Searching films with (11-20) faces for a chosen surface energy

This search goes through 10 films with (11-20) faces to find one with a surface energy of 1.87 J/m², within 0.07 J/m². The surface energy is calculated with PET-OMAD-S in UPET 0.3.1, one candidate at a time.

Earlier calculations give the mean nearest-neighbour distance of each candidate, listed in the table below.

| candidate | crystal structure | film | mean nearest-neighbour distance (Å) |
|---|---|---|---|
| KBiS2(11-20) | R-3m | 8.3 Å | 2.7142 |
| LaSeF(11-20) | P6_3/mmc | 4.2 Å | 2.5454 |
| Al2TeC(11-20) | R3m | 5.4 Å | 2.0932 |
| ZnSiBiAs(11-20) | R3m | 8.3 Å | 2.4261 |
| Ga2InBiAs2(11-20) | P3m1 | 4.3 Å | 2.5128 |
| ZnHgTeSe(11-20) | R3m | 4.2 Å | 2.4946 |
| Nb4PC2S(11-20) | P-6m2 | 6.6 Å | 2.2224 |
| GaInSbAs(11-20) | P3m1 | 8.7 Å | 2.5561 |
| Al3GaAs3P(11-20) | R3m | 10.0 Å | 2.4016 |
| MoSiC2(11-20) | P6_3mc | 6.2 Å | 1.8687 |

Since earlier results for films with (11-20) faces show that a larger mean nearest-neighbour distance mostly comes with a lower surface energy, the mean nearest-neighbour distance gives us a hint about where to look. The first candidate is Ga2InBiAs2(11-20), and its surface energy comes out as 0.34 J/m². That falls short, so the next candidate is Al2TeC(11-20), with a smaller mean nearest-neighbour distance of 2.0932 Å. Its result is 0.74 J/m². Because the result is too low, we choose MoSiC2(11-20), whose mean nearest-neighbour distance of 1.8687 Å is smaller. Its result is 1.97 J/m². So far the search has not found a match. From the results and the rule that guided the search, the crystal we want should have a mean nearest-neighbour distance between 1.8687 Å and 2.0932 Å, yet none of the remaining candidates falls in that range. The closest result came from MoSiC2(11-20), with 1.97 J/m².